The runs below search 10 crystals that contain germanium for one whose minimum direct gap is 1.90 eV, allowing 0.10 eV either way. Each run covers one candidate and uses HSE06 in the unnamed plane-wave code. Structural relaxation was done beforehand with r2SCAN, and the values here were calculated on those structures.

The following table shows the mean atomic mass of all candidates, known in advance.

| candidate | structure | mean atomic mass (u) |
|---|---|---|
| Mg2SiGeO6 | C2/m | 24.5 |
| Cd2Ge2Sb3P | C2 | 95.8 |
| TiNiGe | half-Heusler | 59.7 |
| GeSn3O8 | C2/m | 46.4 |
| Sc2GeTe2Se2 | Imm2 | 82.2 |
| BeGeAs2 | I-42d | 57.9 |
| HfTiGe2O8 | I-4 | 41.6 |
| HgGeS | P3m1 | 101.8 |
| AgGeBO4 | I-4 | 36.5 |
| TiGeO4 | I4_1/a | 30.7 |

Within crystals that contain germanium, previous results show an opposite trend between the two properties: as the mean atomic mass increases, the minimum direct gap mostly decreases. The next candidate is chosen with this in mind. The search begins with AgGeBO4, which gives 4.15 eV. That is above the target. The next candidate therefore has a higher mean atomic mass: Sc2GeTe2Se2, at 82.2 u, which gives 1.07 eV. Too low, so the next choice is TiNiGe, whose mean atomic mass is lower (59.7 u). The result is 1.85 eV. This crystal fits the search, and no further candidates are needed.